**Sn2SO (single layer): locating a target minimum direct gap as a function of biaxial strain in its plane**

This search addresses the biaxial strain in its plane at which Sn2SO (single layer) attains a minimum direct gap of 1.686 eV (tolerance 0.020 eV), using VASP at the SCAN level. The geometries used here were obtained from an earlier relaxation with PBEsol. No settings other than -2, -1, 0, +1 and +2 % were available for the calculations.

A value of 1.832 eV results from the initial calculation at 0 %. This exceeds the target, and with only one run available the direction of change is unknown. A run at -1 % gives 1.754 eV. Linear estimation based on the last two runs gives a setting of about -1.9 %. The run at -2 %, the closest available, results in 1.692 eV. The target of 1.686 eV is thus met within the tolerance, and no further runs were required.